Calculations with PBE in GPAW 26.7.0 are used to find the biaxial strain in the (0001) plane at which the mean nearest-neighbour distance of ScFeBi2O6 (R3) equals 2.074 Å within 0.001 Å. The choice is limited to -2, -1, 0, +1 and +2 %, since calculations are possible at these settings and at no others.

At +2 %, the first calculation gives 2.076 Å. It is known that stretching a crystal usually moves its atoms apart. Because the current value is too high, the next run used +1 % and obtained 2.074 Å. Since the result is within the tolerance, the search ends.